This search looks among 10 crystals of three elements for a minimum direct gap of 0.76 eV, within 0.08 eV, calculating one candidate at a time with LDA in ABINIT 10.8.3. The table below lists the volume per atom of each candidate, taken from earlier calculations.

| candidate | volume per atom (Å³) |
|---|---|
| LiZnP (half-Heusler) | 14.61 |
| LiZnAs (half-Heusler) | 16.21 |
| Mg2HgS3 (P3m1) | 22.75 |
| CaSnO3 (cubic perovskite) | 12.64 |
| Li2SO3 (Cc) | 9.96 |
| Al4GaAs5 (Imm2) | 22.19 |
| PbTiO3 (cubic perovskite) | 11.71 |
| GaAgO2 (P6_3/mmc) | 11.47 |
| LiZnN (half-Heusler) | 9.12 |
| AlBN2 (P-4m2) | 7.85 |

Among crystals of three elements, a larger volume per atom has mostly gone with a smaller minimum direct gap in earlier results. The search uses this as a guide. LiZnP is the first candidate. Its minimum direct gap is 1.76 eV. Too high. Next comes LiZnAs, whose volume per atom is larger at 16.21 Å³, and it gives 0.77 eV. This matches the target of 0.76 eV within the tolerance, and after two runs the crystal sought has been found.